In this example we ask at which strain along [0001] under uniaxial stress the minimum direct gap of Si3Ge (P3m1) reaches 1.107 eV, within 0.010 eV. We answer the question with calculations using G0W0@PBE in ABINIT 10.8.3. The geometry of each crystal was fixed in advance by a relaxation with r2SCAN. The calculations can be carried out only at the following settings: -1.5, -1, -0.5 and 0 %.

A first calculation is made at 0 %. The result is 1.218 eV. Since the first run sat at the edge of the available settings and its value was too high, the remaining settings all lie on one side. Of these, -0.5 % is tried next and gives 1.175 eV. Assuming a straight line through the two most recent points, we expect the target at about -1.29 %. The run at -1.5 %, the nearest available setting, gives 1.079 eV. If we draw a straight line through the last two runs, it meets the target at roughly -1.21 %. We therefore take the nearest available setting, -1 %, and obtain 1.129 eV. This search finds no suitable setting. The target of 1.107 eV lies between the results of the neighbouring settings -1.5 % and -1 %, and both are outside the tolerance. The result of -1 %, 1.129 eV, is the closer one. If we draw a straight line between the two results, it reaches the target at about -1.22 %.